## Finding a crystal with a chosen minimum direct gap among crystals that contain sulfur

There are 9 crystals that contain sulfur to choose from. We look for one with a minimum direct gap of 2.355 eV, within 0.050 eV. The minimum direct gap is calculated with SOGGA in VASP 6.6.1, one candidate at a time.

For each candidate, the mean nearest-neighbour distance is already known from previous calculations. The table collects them.

```
candidate    structure  mean nearest-neighbour distance (Å)
Ba2Ca2BiPS        I4mm                                 2.93
Cd3Se2S           P3m1                                 2.58
Zn3BeSeS3          R3m                                 2.21
Zn3Se2S           P3m1                                 2.38
Zn3CdSeS3          R3m                                 2.36
Zn3HgSeS3          R3m                                 2.36
Ba2Ca2BiAsS       I4mm                                 2.94
PtS           P4_2/mmc                                 2.30
Zn2CdSeS2        I-4m2                                 2.38
```

Among crystals that contain sulfur, a larger mean nearest-neighbour distance mostly goes with a smaller minimum direct gap. This is known from earlier results. It guides the choice of candidates.

1. We start with Cd3Se2S. The result is 0.607 eV.
2. We are below the target. Next is PtS, with a smaller mean nearest-neighbour distance of 2.30 Å. Its result is 0.511 eV.
3. With PtS, the result moved in the wrong direction. The rule of thumb failed here. Other factors besides the mean nearest-neighbour distance must matter. The search goes on. We are below the target. Next is Zn3BeSeS3, with a smaller mean nearest-neighbour distance of 2.21 Å. Its result is 2.354 eV.

The result is close enough to the target. This crystal is the answer.